Screening crystals that contain gallium for a target formation energy

The aim of this numerical experiment is to find, among 17 crystals that contain gallium, one whose formation energy is −1.530 eV/atom within 0.100 eV/atom. The formation energy is calculated with MACE-MPA-0 in MACE 0.3.16, one candidate at a time.

For each candidate, the volume per atom is already known from previous calculations, as the table shows.

```
candidate     structure  volume per atom (Å³)
Al2GaInCd2O8         Pm                12.047
La2GaInO6        P4/mmm                13.225
GaInN2            I-42d                13.715
La2AlGa3Ni2        Amm2                20.260
Al6GaAs6P           R3m                23.018
YGa2N3             Immm                11.599
Al2Ga3Bi2As3        R3m                27.601
Ga3AsP2              Cc                21.741
AlGaBSb3         C222_1                25.630
Ga3In2P5            R3m                23.220
YScGaN3            P3m1                11.895
GaInO2         P6_3/mmc                13.399
Al2Ga2PN3            Cm                13.464
AlGa4In3Sb8        P3m1                32.072
La2ScGaO6         Fm-3m                12.654
AlGa2As2P            C2                22.584
Ca2GaCuTe4        I-42m                36.368
```

For crystals that contain gallium, earlier results indicate that a larger volume per atom mostly comes with a higher formation energy, so the next candidate is picked accordingly.

For Ga3In2P5, with which the search opens, the result is −0.317 eV/atom.

Since the result lies above the target, we turn to a crystal with a smaller volume per atom, namely La2GaInO6 at 13.225 Å³. It gives −2.554 eV/atom.

From the last two results on a straight line, the target lies at about 17.800 Å³ in volume per atom. The run on La2AlGa3Ni2 (20.260 Å³) gives −0.604 eV/atom.

The result is above the target, so we continue with GaInO2, a candidate with a smaller volume per atom (13.399 Å³), and obtain −1.512 eV/atom.

Since the value falls inside the tolerance, the search ends here with this crystal as the one sought.